Finding a target Fermi velocity among crystals of space group P-3m1

The task: find, among 9 crystals of space group P-3m1, a crystal whose Fermi velocity is 9.728 ×10⁵ m/s, within 0.200 ×10⁵ m/s. Each candidate gets its own PBE calculation in GPAW with local orbitals. The table lists the mean atomic mass of each candidate, which we already know.

<table>
<tr><th>candidate</th><th>mean atomic mass (u)</th></tr>
<tr><td>SiSn</td><td>73</td></tr>
<tr><td>HfTiN2</td><td>64</td></tr>
<tr><td>AuPdSn2</td><td>135</td></tr>
<tr><td>CoMoP2</td><td>54</td></tr>
<tr><td>PtAs2</td><td>115</td></tr>
<tr><td>CuAuSn2</td><td>124</td></tr>
<tr><td>FeMoP2</td><td>53</td></tr>
<tr><td>HfMoP2</td><td>84</td></tr>
<tr><td>MnMoP2</td><td>53</td></tr>
</table>

For crystals of space group P-3m1, earlier results link a higher mean atomic mass to a higher Fermi velocity in most cases. We let this steer the search.

For SiSn, our first candidate, the Fermi velocity is 4.268 ×10⁵ m/s. The result falls short, so we pick CuAuSn2, whose mean atomic mass is higher at 124 u. We obtain 11.233 ×10⁵ m/s. We fit a straight line to the last two results and read off a mean atomic mass of about 113 u. Next is PtAs2, whose mean atomic mass of 115 u is closest. It gives 9.849 ×10⁵ m/s. This is the crystal we are looking for, so the search stops here.